Calculations with PET-OMat-S in UPET are used to find the biaxial strain in the (010) plane at which the density of Ba2Ni5Ge4 (C2/m) equals 6.74 g/cm³ within 0.01 g/cm³. Only the settings -1.6, -0.8, 0, +0.8 and +1.6 % are available for calculation, and no values in between can be run.

The search begins at +0.8 %, with a result of 6.59 g/cm³. It is known that stretching a crystal usually lowers its density. Because the current value is too low, the next run used 0 % and obtained 6.67 g/cm³. By a straight line through the last two runs, the target lies at about −0.70 %. Taking the nearest setting, −0.8 %, the result is 6.75 g/cm³. Since the result is within the tolerance, the search ends.